## Screening crystals that contain tungsten by band gap

Using HSE06 in VASP, we go through 13 crystals that contain tungsten one at a time, looking for a band gap of 4.877 eV within 0.200 eV. Each candidate's mean atomic mass is known in advance, and the table lists it.

| candidate | mean atomic mass (u) |
|---|---|
| Ta3WC4 (Pm-3m) | 97 |
| AlWO4 (C2/m) | 46 |
| CuWO4 (P2/c) | 52 |
| W3MoO12 (I4mm) | 52 |
| WSi2 (I4/mmm) | 80 |
| Ag2WO4 (spinel) | 66 |
| Al3W (I4/mmm) | 66 |
| WO3 (P6/mmm) | 58 |
| CaWO4 (I4_1/a) | 48 |
| MgWN2 (P6_3/mmc) | 59 |
| Sc3In3WO12 (R3) | 45 |
| Ag4WMoO8 (F-43m) | 60 |
| Sc3Ga3WO12 (R3) | 38 |

Earlier results give a guide for crystals that contain tungsten: when the mean atomic mass is higher, the band gap is mostly smaller. Starting with Sc3In3WO12, we get 4.478 eV. Since the result is below the target, we pick Sc3Ga3WO12, with a lower mean atomic mass of 38 u. Result: 4.912 eV. This is the crystal we were looking for, found after two runs.